# Crystals that contain potassium selected by formation energy

Among 11 crystals that contain potassium, one with a formation energy of -2.5773 eV/atom within 0.1000 eV/atom is sought. Candidates are calculated one after another using PBEsol in Quantum ESPRESSO. Earlier calculations give the volume per atom of each candidate, as listed in the following table.

```
candidate     structure  volume per atom (Å³)
K4I3F             Pm-3m                 38.88
KCSN               Pbcm                 20.32
K3Ag         Cu3Au type                 44.40
KScHf2O6          I-42m                 12.44
RbKMg2F6          Fm-3m                 13.05
KYS2               R-3m                 24.96
KSbF6          P4_2/mcm                 16.98
KLaTa2O6         P4/mmm                 12.92
CsKPdF6           F-43m                 18.17
K4IF3             Pm-3m                 27.84
RbKTe      half-Heusler                 46.94
```

Among crystals that contain potassium, a larger volume per atom has in earlier results mostly gone together with a higher formation energy, and the selection follows this relation. The first candidate is KLaTa2O6, with a formation energy of -2.8788 eV/atom. The value lies below the target. The search therefore moves to CsKPdF6, with a larger volume per atom of 18.17 Å³, and obtains -2.1151 eV/atom. A straight line through the last two results places the target at a volume per atom of about 14.99 Å³. Of the remaining candidates, RbKMg2F6 comes closest (13.05 Å³) and gives -3.2896 eV/atom. By a linear estimate, the target corresponds to a volume per atom of about 16.16 Å³. KSbF6, whose volume per atom of 16.98 Å³ is nearest among the remaining candidates, yields -2.5769 eV/atom. This crystal thus meets the target of -2.5773 eV/atom within the tolerance and ends the search after four runs.